The question was at which strain along [111] under uniaxial stress the volume per atom of InAs (zinc blende) reaches 29.600 Å³, to within 0.020 Å³. I've tried to answer it with PBE calculations in VASP. I should mention that I'm limited to -0.75, 0, +0.75 and +1.5 %, and runs at any other setting aren't possible.

To begin with I did a run at 0 % and got 29.649 Å³. Because stretching a crystal usually gives it more volume, a value that is too high tells you which side of the range to search. I therefore went to −0.75 % and got 29.534 Å³. So the search ends without a match. The target, 29.600 Å³, falls between the results for the neighbouring settings −0.75 % and 0 %, and neither is within the tolerance. The closest result is 29.649 Å³, for 0 %. On a straight line between the two, the target would be met at about −0.32 %.